We used VASP with PBEsol to work out which pressure gave PbClF (P4/nmm) a volume per atom of 18.2 Å³, allowing 0.1 Å³ either way. Only the settings 0, 2, 4 and 6 GPa are admissible for the calculations.

The first run, at 0 GPa, gave 19.8 Å³. At this point the value was too high. We knew that pressure lowers the volume per atom, so we moved to 2 GPa, which gave 19.2 Å³. Joining the last two results with a straight line pointed to about 5.3 GPa for the target. The run at 6 GPa, the nearest available setting, gave 18.2 Å³. That was within the tolerance, so we stopped there.